## Exercise: choosing from crystals of 5 elements by density

The target was a density of 6.1 g/cm³, with a tolerance of 0.1 g/cm³, and the candidates were 11 crystals of 5 elements. Each run used PBE+D3(BJ) in the unnamed code and covered a single candidate.

We already had the mean atomic mass for all candidates, as shown in the table.

```
candidate               mean atomic mass (u)
GaSb3Te2Se3S (Cm)                       95.9
CaCdCu2Sn4O8 (I4mm)                     55.2
Sr2CaCu2Sb2O8 (I4/mmm)                  47.6
NbVW2Se4S4 (P-6m2)                      79.6
Sr2CaZn2Sb2O8 (I4/mmm)                  47.8
TaW2SnSe3S5 (P3m1)                      88.7
Hf2WMoSe3S5 (Pm)                        86.2
TaNbWSe4S2 (Cm)                         93.1
Al5GaTl6Se9S3 (P31m)                    93.2
Zr2TiSnN4Cl4 (Fmm2)                     45.6
TiNbW2Se4S4 (P-6m2)                     79.4
```

The choice was guided by earlier results for crystals of 5 elements: among them, a higher mean atomic mass mostly came with a higher density.

The search started with TaNbWSe4S2. Its density was 7.8 g/cm³.

Since the last result was too high, a candidate with a lower mean atomic mass was taken. For CaCdCu2Sn4O8 (55.2 u), 6.2 g/cm³ was obtained.

The result was within the tolerance of the target, which identified this crystal as the one sought.